At which pressure does HfN (rock salt) have a Fermi velocity of 11.088 ×10⁵ m/s, within 0.020 ×10⁵ m/s? The calculations below, done with PBEsol in GPAW 26.7.0, answer this. The available settings for runs are 0, 3, 6 and 12 GPa, and no others.

Starting at 12 GPa gives 11.380 ×10⁵ m/s. With the first run at the limit of the range giving a value that was too high, every remaining setting lies on one side of it. Next in line was 6 GPa, which gave 11.194 ×10⁵ m/s. Drawing a straight line through the last two results puts the target near 2.6 GPa. I ran the nearest setting, 3 GPa, and got 11.095 ×10⁵ m/s. That is within the tolerance of the target, so the search ends here.

All runs described above are listed below in the order they were made.

| pressure (GPa) | mean Fermi velocity (×10⁵ m/s) |
|---|---|
| 12 | 11.380 |
| 6 | 11.194 |
| 3 | 11.095 |